Selecting from films that contain niobium by density of states near the Fermi level

The question is which of 16 films that contain niobium has a density of states near the Fermi level of 0.23 states/eV per atom, within 0.02 states/eV per atom. The density of states near the Fermi level is calculated with r2SCAN in the unnamed plane-wave code, one candidate at a time. Earlier calculations give the mean nearest-neighbour distance of each candidate, as listed in the table below.

| candidate | crystal structure | film | mean nearest-neighbour distance (Å) |
|---|---|---|---|
| NbN(11-20) | WC type | 10.3 Å | 2.166 |
| NbB2(10-11) | P6/mmm | 8.3 Å | 1.953 |
| Nb2AsP(010) | Imm2 | 11.9 Å | 2.530 |
| NbW8(100) | – | 10 Å, W at the surface | 2.648 |
| Nb2CN(11-20) | R-3m | 6.3 Å | 2.090 |
| NbGe2(11-20) | P6_222 | 3.3 Å | 2.491 |
| NbS(10-10) | NiAs type | 16.9 Å | 2.463 |
| Ta6Nb(11-20) | R-3 | 12.3 Å | 2.755 |
| NbO(110) | Pm-3m | 13.8 Å | 2.078 |
| NbPSe(100) | Immm | 8.6 Å | 2.457 |
| TaNbAl6(010) | C2/m | 7.7 Å | 2.687 |
| TiNbO4(100) | I-4m2 | 5.9 Å | 1.898 |
| Nb4Sn3(101) | I4/mmm | 10.6 Å | 2.814 |
| HfNb2VC4(11-20) | R3m | 6.3 Å | 2.056 |
| TaNb2VRu4(010) | – | 12 Å, V at the surface | 2.569 |
| NbWSi2C4(11-20) | P3m1 | 4.7 Å | 1.890 |

In films that contain niobium, as earlier results show, the density of states near the Fermi level mostly rises with the mean nearest-neighbour distance, being higher where the mean nearest-neighbour distance is larger, and the choice follows this.

1. The search starts with HfNb2VC4(11-20), which gives 0.42 states/eV per atom.
2. Too high. Moving to a smaller mean nearest-neighbour distance, the next candidate is TiNbO4(100) (1.898 Å), which gives 0.18 states/eV per atom.
3. Drawn through the last two results, a straight line meets the target at a mean nearest-neighbour distance of about 1.931 Å. Nearest among those left is NbB2(10-11), at 1.953 Å. It yields 0.23 states/eV per atom.

The crystal sought is thus found, its value meeting the target of 0.23 states/eV per atom within the tolerance.